This section follows a search for the pressure at which the volume per atom of Al7Co2Cu3Ru2 (P4mm) equals 12.521 Å³ within 0.040 Å³, using PET-OMat-S in UPET. We cannot choose the setting freely, because runs are possible only at 0, 3, 6, 9 and 12 GPa.

At 0 GPa, the starting point, the result is 12.907 Å³. Our current result is too high. We know from physics that pressure lowers the volume per atom. This points to 3 GPa as the next setting, and the calculation gives 12.659 Å³. A linear estimate based on the last two runs places the target at roughly 4.7 GPa. At 6 GPa, the closest setting we can use, the result is 12.437 Å³. At this point the target of 12.521 Å³ is bracketed by the neighbouring settings 3 GPa and 6 GPa, yet both results still miss the tolerance. The closest result belongs to 6 GPa, namely 12.437 Å³. If we join the two results by a straight line, it crosses the target at about 4.9 GPa.